I searched for the biaxial strain in the (001) plane at which the c-axis product of resistivity and mean free path of IrO2 (rutile) is 14.203 ×10⁻¹⁶ Ω m², give or take 0.100 ×10⁻¹⁶ Ω m², using PBEsol in the unnamed plane-wave code. For the setting itself, the options are limited to -2.4, -1.2, 0, +1.2 and +2.4 %.

At +2.4 %, the first result was 16.756 ×10⁻¹⁶ Ω m².

After the first result came back too high at an end of the range, the search could only go one way. +1.2 % was next in line and returned 15.963 ×10⁻¹⁶ Ω m².

From a linear estimate through the last two runs, the target should be at about −1.5 %. At −1.2 %, the nearest available setting, the result was 14.771 ×10⁻¹⁶ Ω m².

A linear estimate from the last two runs gives about −2.3 %. Running at −2.4 %, the nearest setting available, gave 14.234 ×10⁻¹⁶ Ω m².

This lands close enough to the target of 14.203 ×10⁻¹⁶ Ω m², and the search ended after four runs.

In case it helps, the table below has each of these runs, in the order they were made.

```json
[
  {"strain (%)": 2.4, "c-axis product of resistivity and mean free path (×10⁻¹⁶ Ω m²)": 16.756},
  {"strain (%)": 1.2, "c-axis product of resistivity and mean free path (×10⁻¹⁶ Ω m²)": 15.963},
  {"strain (%)": -1.2, "c-axis product of resistivity and mean free path (×10⁻¹⁶ Ω m²)": 14.771},
  {"strain (%)": -2.4, "c-axis product of resistivity and mean free path (×10⁻¹⁶ Ω m²)": 14.234}
]
```